## Search among crystals that contain gallium for a prescribed shear modulus

The search covers 13 crystals that contain gallium, with the aim of finding a shear modulus of 69.98 GPa (tolerance 3.00 GPa). Candidates were calculated one after another with MACE-MPA-0 in MACE.

Earlier calculations give the following values of the mean nearest-neighbour distance for the candidates.

| candidate | structure | mean nearest-neighbour distance (Å) |
|---|---|---|
| SrGaGeH | P3m1 | 2.137 |
| YAlGaBiO6 | R3 | 2.022 |
| Al3Ga3As4N2 | P3m1 | 2.207 |
| Mn3GaCo4 | I4_1/amd | 2.485 |
| Ga2In2Sb3N | R3m | 2.478 |
| Ga2GeO5 | C2/c | 1.841 |
| Ga3B3AsN5 | Cm | 1.651 |
| Ga7InAs3P5 | Cm | 2.411 |
| Al2Ga4As5P | P3m1 | 2.457 |
| GaIn2AsP2 | Cm | 2.515 |
| Al2Ga3InN6 | Cm | 1.942 |
| Ga3Ag2 | P-3m1 | 2.687 |
| AlGaAg2O4 | P-3m1 | 2.023 |

Among crystals that contain gallium, a larger mean nearest-neighbour distance has mostly gone with a lower shear modulus in earlier results, and the selection was made accordingly.

The calculation for Al2Ga4As5P, taken first, yields 35.43 GPa. The result is too low. The next candidate, YAlGaBiO6, has a smaller mean nearest-neighbour distance (2.022 Å) and gives 70.78 GPa. This crystal is the one sought, and the search ends after two runs.